## Searching crystals that contain selenium for a wanted net spin moment per atom

In this part we want to find which of 10 crystals that contain selenium has a net spin moment per atom of 1.272 μB, within 0.050 μB. The net spin moment per atom is calculated for one candidate at a time with WC in SIESTA.

Earlier calculations give us the volume per atom of each candidate, listed in the following table.

| candidate | structure | volume per atom (Å³) |
|---|---|---|
| MnSe | NiAs type | 18.62 |
| MnHgSeS | P3m1 | 25.46 |
| Mn2Zn2Te3Se | P3m1 | 22.24 |
| V2CuSe4 | spinel | 19.98 |
| VSe | Cmcm | 17.33 |
| Mg2Mn2Te3Se | P3m1 | 23.86 |
| Mn2Cd2Te3Se | P3m1 | 24.48 |
| NbVSe5 | Cm | 27.75 |
| Li2CrSe2 | P-4m2 | 20.98 |
| Cr2CuSe4 | spinel | 19.71 |

For crystals that contain selenium, a larger volume per atom usually goes along with a larger net spin moment per atom, based on earlier results. This helped us choose the next candidate.

We started with Mn2Cd2Te3Se, which gives 1.214 μB. This is too low, so next we tried a crystal with a larger volume per atom: MnHgSeS, whose volume per atom is 25.46 Å³. It gives 1.248 μB. This meets the target: MnHgSeS gives 1.248 μB, which is close enough to 1.272 μB. We needed two runs in total.